**Matching a target volume per atom of Al2Ga2SbN3 (Pm) through adjustment of the biaxial strain in the (001) plane**

Calculations with PET-MAD-S 1.6 in UPET 0.3.1 are used to find the biaxial strain in the (001) plane at which the volume per atom of Al2Ga2SbN3 (Pm) matches 14.54 Å³, with a tolerance of 0.02 Å³. Runs were possible at -2.25, -1.5, -0.75 and 0 % only, and the discussion below is confined to these settings.

A first run is made at -2.25 %, yielding 14.28 Å³. At -1.5 %, the calculation gives 14.40 Å³. This setting was selected because the preceding value was too low and because stretching a crystal usually gives it more volume. From the last two runs, a linear estimate gives about -0.63 %. Of the available settings, -0.75 % lies closest, and it yields 14.53 Å³. As this value is within the tolerance of the target, the search is concluded, having required three runs in total.